Which of the crystals of space group P3m1 that contain nitrogen has the wanted longitudinal speed of sound

Which of 13 crystals of space group P3m1 that contain nitrogen gives a longitudinal speed of sound of 9.50 km/s? We accept results within 0.10 km/s. Calculations use PET-OMat-S in UPET, one candidate at a time. Earlier calculations cover the volume per atom of each candidate. The values are collected in this table.

| candidate | volume per atom (Å³) |
|---|---|
| HfNbCrN3 | 10.51 |
| Ta2W3MoN6 | 12.32 |
| TiVCN | 9.53 |
| AlIn5As3N3 | 21.30 |
| TiTa2CrN4 | 12.36 |
| ZrHfTaN3 | 11.49 |
| WSiN2 | 10.56 |
| Zr2HfCN2 | 12.30 |
| GaAlN2 | 11.19 |
| Hf2NbCN2 | 11.71 |
| InBPN | 14.12 |
| Ta2Mo3CN4 | 10.56 |
| ScAlN2 | 12.59 |

The choice is guided by earlier results for crystals of space group P3m1 that contain nitrogen. They show that a larger volume per atom mostly comes with a lower longitudinal speed of sound.

Candidate 1 is InBPN. It gives 6.33 km/s. Since the value is too low, we look for a smaller volume per atom. HfNbCrN3 has 10.51 Å³. It gives 6.25 km/s. HfNbCrN3 went the wrong way. The volume per atom alone does not decide the outcome. Since the value is too low, we look for a smaller volume per atom. TiVCN has 9.53 Å³. It gives 9.54 km/s. This is the crystal the search was after. It took three runs to find it.